At which biaxial strain in the (001) plane does the minimum direct gap of TaAgO3 (cubic perovskite) come to 2.044 eV, within 0.010 eV? Calculations with LDA in SIESTA are used to answer this. The available settings are limited to -3, -2, -1 and 0 %.

Starting at 0 %, the result is 2.081 eV.

The first run used the setting at one end of the range. Its value was too high. Only settings on one side are left, so −1 % is next. It gives 2.011 eV. The search ends without a setting inside the tolerance. Of the two neighbours −1 % and 0 %, which bracket 2.044 eV, the closer result comes from −1 %, with 2.011 eV. Interpolating linearly between them gives about −0.5 %.